The question for Ge2As2Te4S (R3m) is which biaxial strain in the (0001) plane puts its mean nearest-neighbour distance at 2.806 Å, allowing 0.002 Å either way. We find out with rev-vdW-DF2 calculations in VASP 6.6.1. Calculations were possible only at -1, 0, +1 and +2 %.

We start at +1 %, which gives 2.794 Å.

The value so far is too low. Since stretching a crystal usually moves its atoms apart, the next setting should lie on the side that corrects this, so we try +2 %, which gives 2.806 Å. The result is within the tolerance, so the search is complete after two runs in total.